This section searches for the biaxial strain in the (001) plane that brings the density of YN (rock salt) to 5.803 g/cm³, within 0.010 g/cm³. All runs use r2SCAN in GPAW 26.7.0. For this question, the available settings are -1.6, -0.8, 0, +0.8 and +1.6 %, and we cannot compute any values in between.

The search starts at 0 %, where the result is 5.845 g/cm³. So far the result is too high. We know that stretching a crystal usually lowers its density. This points to +1.6 %, which yields 5.707 g/cm³. A linear estimate from the last two points puts the target at about +0.49 %. The closest setting available is +0.8 %, and it yields 5.775 g/cm³. The target of 5.803 g/cm³ lies between the results for 0 % and +0.8 %, two neighbouring settings, but neither result falls within the tolerance. The closest is +0.8 %, with 5.775 g/cm³. A straight line between the two results reaches the target at about +0.48 %.